Searching crystals of space group Fm-3m for a target band gap

Here, 11 crystals of space group Fm-3m are candidates. One of them should have a band gap of 4.091 eV, within 0.200 eV. The candidates are calculated one by one with HSE06@PBE, using GPAW. The crystal structures were relaxed beforehand with r2SCAN. This is a different method. Known values of mean atomic mass are given for all candidates in the following table.

| candidate | mean atomic mass (u) |
|---|---|
| Rb2SeBr6 | 81.04 |
| RbKMg2F6 | 28.72 |
| Sr2TaInO6 | 56.70 |
| Cs2NaBiCl6 | 71.05 |
| K2ReBr6 | 82.65 |
| Cs2HfI6 | 133.97 |
| Cs2AgBiBr6 | 106.21 |
| Cs2SnF6 | 55.39 |
| In2SnF6 | 51.37 |
| CsTlBr3 | 115.40 |
| Cs2SnBr6 | 95.99 |

Earlier results are available for crystals of space group Fm-3m. They show that those with a higher mean atomic mass mostly have a smaller band gap, and the candidates are chosen accordingly.

1. The first choice is Cs2HfI6, with a result of 3.286 eV.
2. Too low a value is found. Next comes CsTlBr3, whose mean atomic mass is lower, at 115.40 u. The result is 0.857 eV.
3. The result for CsTlBr3 moved away from the target. This goes against the rule of thumb. So the mean atomic mass is not all that counts. The search is continued. Since the result is too low, we go to a lower mean atomic mass: Rb2SeBr6, at 81.04 u, gives 2.496 eV.
4. The target is placed at a mean atomic mass of about 47.60 u by a straight line. The nearest candidate left is In2SnF6, with 51.37 u. It gives 4.104 eV.

This crystal is accordingly the one looked for, and no further crystals are examined.